## GaInAsP (P-4m2): the biaxial strain in the (001) plane required for a given volume per atom

The biaxial strain in the (001) plane at which the volume per atom of GaInAsP (P-4m2) reaches 25.51 Å³, within 0.03 Å³, was determined by calculations with LAK in VASP 6.6.1. Only -0.75, 0, +0.75 and +1.5 % are available as settings for these runs.

A value of 25.29 Å³ was obtained from the first run, at 0 %.

The run so far gave a value that is too low, and stretching a crystal usually gives it more volume. This points towards +0.75 %, which was run next and gave 25.50 Å³.

This agrees with the target of 25.51 Å³ within the tolerance. In total, two runs were made.